**TaSiC2 (P3m1): finding the right biaxial strain in the (0001) plane for a target volume per atom**

At which biaxial strain in the (0001) plane does the volume per atom of TaSiC2 (P3m1) come to 12.650 Å³, give or take 0.010 Å³? We answer this with PBE runs in GPAW. The available settings are limited to 0, +0.5, +1 and +1.5 %, and the answer must be sought among these.

Run 1 at 0 % gives 12.382 Å³.

+0.5 % is the next setting to try, since the current value is too low and stretching a crystal usually gives it more volume. It comes out at 12.471 Å³.

Drawing a straight line through the last two points puts the target near +1.51 %. So next is +1.5 %: 12.647 Å³.

That matches 12.650 Å³ within the tolerance. Search finished.